The search covers 11 crystals of three elements, looking for an electronic permittivity of 7.02 give or take 0.20. Each candidate is calculated in turn, with PBE in VASP. The table lists the band gap for each candidate, taken from earlier calculations.

| candidate | band gap (eV) |
|---|---|
| Hf3Si3N8 (R3) | 2.76 |
| KLiF2 (I-42d) | 6.31 |
| Hf3TiO8 (P-43m) | 3.36 |
| BaHBr (P4/nmm) | 3.21 |
| NaYbSe2 (R-3m) | 1.95 |
| ZnBeO2 (I-42d) | 2.65 |
| ScTaO4 (I-4m2) | 2.71 |
| CaBi2O4 (Cmcm) | 1.12 |
| CaZn3S4 (Amm2) | 1.98 |
| Ba3CaF8 (Pm-3m) | 6.07 |
| Zr2N2O (I4/mmm) | 1.59 |

Earlier results suggest a rule for crystals of three elements. Those with a larger band gap mostly show a lower electronic permittivity, and the next candidate is picked accordingly.

1. The search starts with ScTaO4, whose electronic permittivity comes out at 4.75.
2. Too low. The next candidate should have a smaller band gap, so Zr2N2O (1.59 eV) is tried. It gives 5.84.
3. Below the target, so the search moves to a smaller band gap. CaBi2O4, with 1.12 eV, gives 7.16.

This is the crystal in question, and the search ends.